### Search among crystals of space group Ibam for a given band gap

Using PBE in GPAW, the band gap is calculated for candidates from 13 crystals of space group Ibam in turn until one lies within 0.1 eV of 1.4 eV. The table lists the formation energy of each candidate, taken from earlier calculations.

```
candidate  formation energy (eV/atom)
Na2ZnS2                        -0.997
Mg7SiN6                        -0.765
Cs2CoS2                        -0.775
ZnGeO3                         -1.505
Sr2CdP2                        -0.862
KAuTe5                         -0.262
Ba2SI2                         -1.955
K2ZnTe2                        -0.877
Mg7GeN6                        -0.578
ZnSiO3                         -2.173
Na2ZnO2                        -1.341
Ba2SeI2                        -1.905
Sr2HgP2                        -0.766
```

The candidates are crystals of space group Ibam. For such crystals of space group Ibam, earlier results link a higher formation energy with a smaller band gap in most cases. The choice relies on this link. The first calculation, for Na2ZnS2, yields a band gap of 2.4 eV. Since the value is above the target, a crystal with a higher formation energy is chosen next. This is Mg7GeN6 (-0.578 eV/atom), which gives 1.5 eV. The value falls inside the tolerance. This is the crystal the search was for.